Target: a density of 5.414 g/cm³ for Se (P3_221), within 0.010 g/cm³, to be reached by adjusting the biaxial strain in the (11-20) plane. Runs use PBE+D3(BJ) in VASP. Runs are possible only at -2, -1, 0, +1 and +2 %.

At 0 % the result is 5.367 g/cm³. Next run: -1 %, chosen because the value is too low and stretching a crystal usually lowers its density. It gives 5.418 g/cm³. Target reached within the tolerance after two runs, so no further runs are needed.